**Screening crystals of space group R3m for a target maximum zone-centre phonon frequency without LO shift**

To find which of 15 crystals of space group R3m had a maximum zone-centre phonon frequency without LO shift of 177.96 cm⁻¹ (tolerance 20.00 cm⁻¹), I calculated the maximum zone-centre phonon frequency without LO shift candidate by candidate using the unnamed code with PBE.

Earlier calculations had given the volume per atom for every candidate, listed below.

\begin{tabular}{lr}
\hline
candidate & volume per atom (Å³) \\
\hline
Li4CuAgSb2 & 17.2 \\
Ga5AsP4 & 21.4 \\
In2AsP & 28.0 \\
ZnCdTeSe & 29.6 \\
Zn3Cd2Te3Se2 & 29.6 \\
In5As2P3 & 27.7 \\
SiGe2Pb & 27.3 \\
Ga2SbAs & 26.9 \\
CrAgSe2 & 21.4 \\
Sc3AlInN5 & 11.2 \\
TaNbSiC & 14.2 \\
In3BAs2P2 & 24.1 \\
Ge4SeS7 & 20.7 \\
CaZnAsI & 31.5 \\
In4CdAs4Te & 30.8 \\
\hline
\end{tabular}

For crystals of space group R3m, a larger volume per atom had mostly gone with a lower maximum zone-centre phonon frequency without LO shift in earlier results. I chose candidates with that in mind.

First I calculated Ga2SbAs. Its maximum zone-centre phonon frequency without LO shift was 237.90 cm⁻¹. That was too high, so I took a crystal with a larger volume per atom next: ZnCdTeSe, with a volume per atom of 29.6 Å³. It gave 193.13 cm⁻¹. Since that was close enough to 177.96 cm⁻¹, this crystal was the one sought.